**Crystals of four elements: selection by Young's modulus**

The aim is to find which of 14 crystals of four elements has a Young's modulus of 139.1 GPa, within 8.0 GPa. The Young's modulus is calculated with SevenNet-l3i5 in SevenNet 0.13.0, one candidate at a time.

Earlier calculations give the mean nearest-neighbour distance of each candidate, as listed in the following table.

```json
[
  {"candidate": "LiInSnO4", "structure": "Pmc2_1", "mean nearest-neighbour distance (Å)": 2.027},
  {"candidate": "Ge2SnTeSe2", "structure": "P-3m1", "mean nearest-neighbour distance (Å)": 2.918},
  {"candidate": "Al3Ga2In2P7", "structure": "I-4m2", "mean nearest-neighbour distance (Å)": 2.417},
  {"candidate": "ZrHfFe2Si2", "structure": "P-62m", "mean nearest-neighbour distance (Å)": 2.500},
  {"candidate": "Al2AgAuO4", "structure": "C2/m", "mean nearest-neighbour distance (Å)": 1.981},
  {"candidate": "Ba2RuPbO6", "structure": "P4/mmm", "mean nearest-neighbour distance (Å)": 2.224},
  {"candidate": "Ni3PdSi2Ge2", "structure": "Pm", "mean nearest-neighbour distance (Å)": 2.345},
  {"candidate": "SiGe2SnO8", "structure": "Immm", "mean nearest-neighbour distance (Å)": 1.862},
  {"candidate": "NiPdPt2Si4", "structure": "Pm", "mean nearest-neighbour distance (Å)": 2.396},
  {"candidate": "Ta2WCN2", "structure": "P3m1", "mean nearest-neighbour distance (Å)": 2.193},
  {"candidate": "TiWCN", "structure": "R3m", "mean nearest-neighbour distance (Å)": 2.134},
  {"candidate": "CoNiRuSi6", "structure": "P3m1", "mean nearest-neighbour distance (Å)": 2.316},
  {"candidate": "TaReSi2Pb2", "structure": "C2/m", "mean nearest-neighbour distance (Å)": 2.780},
  {"candidate": "CsTeSeO6", "structure": "Imma", "mean nearest-neighbour distance (Å)": 2.061}
]
```

Earlier results for crystals of four elements show that those with a larger mean nearest-neighbour distance mostly have a lower Young's modulus. This guides the choice of candidates.

1. The search begins with Ta2WCN2, and the calculation gives 415.2 GPa.
2. Because the last result is too high, the search moves to a crystal with a larger mean nearest-neighbour distance, namely Ge2SnTeSe2 (2.918 Å). The result is 74.1 GPa.
3. A straight line through the last two results places the target at a mean nearest-neighbour distance of about 2.780 Å. Of the remaining candidates, TaReSi2Pb2 comes nearest, with 2.780 Å, and it gives 110.6 GPa.
4. Since the result is below the target, a crystal with a smaller mean nearest-neighbour distance is chosen next. This is ZrHfFe2Si2, whose mean nearest-neighbour distance is 2.500 Å, and its result is 138.6 GPa.

That result is within the tolerance, so this is the crystal that was sought.